# A wanted band gap for Zr3Si3N8 (C2): finding the right pressure

A value of the pressure is looked for at which the band gap of Zr3Si3N8 (C2) lies within 0.006 eV of 2.753 eV. The calculations are done in GPAW with HSE06@PBE. A different method, r2SCAN, had been used to relax the crystal structures before these calculations were made. Runs are restricted to a fixed set of settings, namely 0, 4, 8 and 12 GPa.

First, the calculation is run at 0 GPa, giving 2.842 eV. The first run was made at an end of the range, and the value obtained was too high. Only the settings on one side therefore remain, so 4 GPa is tried next. It gives 2.809 eV.

A linear estimate from the last two runs puts the target at about 10.8 GPa. Since the nearest setting that can be used is 12 GPa, the next run is made there. It gives 2.743 eV. The results at 4 GPa and 12 GPa lie on either side of the target. The next run is therefore made at 8 GPa, which lies between them, and 2.771 eV is obtained. Settings 8 GPa and 12 GPa are neighbours, and their results enclose the target, 2.753 eV. Neither of them is close enough, so the search ends without a match. The best result, 2.743 eV, is given by 12 GPa. By linear interpolation, the target would be reached at about 10.6 GPa.